We search 9 crystals of space group R3 for one with a mean nearest-neighbour distance of 2.3069 Å, within 0.0200 Å, computing candidates one by one with LDA in the unnamed plane-wave code.

Each candidate's mean atomic mass is known beforehand and given below.

| candidate | mean atomic mass (u) |
|---|---|
| Ga2In2Sb3F3 | 79.14 |
| Ga2In2As3F3 | 65.08 |
| ScAlGaInO6 | 35.25 |
| Na2Li2Ta3NbO12 | 44.38 |
| AlGa2InO6 | 37.72 |
| YSc3O6 | 31.98 |
| KNaTaNbO6 | 43.19 |
| GaFe2BiO6 | 48.64 |
| ScAlGa2O6 | 30.74 |

For crystals of space group R3, earlier results mostly pair a higher mean atomic mass with a larger mean nearest-neighbour distance. Candidates are picked with this in mind.

For ScAlGa2O6, the first candidate, the result is 1.9058 Å. Since the result falls short, the next pick has a higher mean atomic mass: Ga2In2As3F3 at 65.08 u, yielding 2.2674 Å. Too low. Moving to a higher mean atomic mass, we try Ga2In2Sb3F3 (79.14 u) and get 2.3763 Å. Of all the crystals tried in three runs, Ga2In2As3F3 came closest, at 2.2674 Å. The results and the rule guiding the search point to a mean atomic mass between 65.08 u and 79.14 u for the wanted crystal, yet no untried candidate lies in that window, so the search stops without a match.